Task: among 13 crystals of space group Pm-3m, find one whose longitudinal speed of sound is 6.2 km/s, within 0.1 km/s. Candidates are computed one after another. We use PET-OMat-S in UPET 0.3.1.

The table gives the volume per atom for each candidate. These values come from earlier calculations.

```
candidate	volume per atom (Å³)
Cd3CoO4	12.897
Ca3GeAs	33.408
Y4P3N	21.001
ZnIn3Se3S	23.612
Sc3AlGe	25.392
K3SeF	27.712
Sc3PbC	19.002
Sc3InN	17.895
Hf3TiN4	11.230
K3TeF	30.282
YSc3N	20.133
Sc3BBi	20.647
K3SF	26.456
```

The choice rests on earlier results for crystals of space group Pm-3m. There, a larger volume per atom mostly comes with a lower longitudinal speed of sound.

We start with K3TeF. The result is 3.6 km/s.

The value falls short of the target. We pick a smaller volume per atom. Cd3CoO4 has 12.897 Å³ and yields 5.2 km/s.

Too low. The next candidate needs a smaller volume per atom. We take Hf3TiN4, at 11.230 Å³. The result is 6.2 km/s.

That is the crystal we wanted. The search took three runs.